Tuning the density of BaTiO3 (P4mm) by pressure

For BaTiO3 (P4mm), we seek the pressure giving a density of 6.02 g/cm³, with a tolerance of 0.02 g/cm³, from PBE calculations carried out in GPAW 26.7.0. Calculations are available only at 0, 2.5, 5 and 7.5 GPa.

A first run at 0 GPa returns 5.77 g/cm³. It is known that pressure raises the density. As the result was too low, the search moved to 2.5 GPa and obtained 5.91 g/cm³. Drawing a straight line through the last two results gives about 4.5 GPa for the target. At 5 GPa, the nearest setting available, the result is 6.03 g/cm³. The result meets the target of 6.02 g/cm³ within the tolerance, ending the search after three runs.